The question was at which pressure the elastic constant C33 of GaN (wurtzite) reached 399 GPa, within 3 GPa. I answered it with calculations using PBEsol in Quantum ESPRESSO 7.5. The set of settings open to calculation was 0, 3, 6, 9 and 12 GPa, and nothing else.

At 0 GPa, the first result was 384 GPa.

The result from the first run, made at an end setting, was too low. Because no setting existed past that end, the search could only continue in one direction, and 6 GPa gave 415 GPa.

From a linear estimate based on the last two runs, the target lay at about 2.9 GPa. I used 3 GPa, the nearest setting available, and got 400 GPa.

That was within the tolerance of the target, so the search stopped there.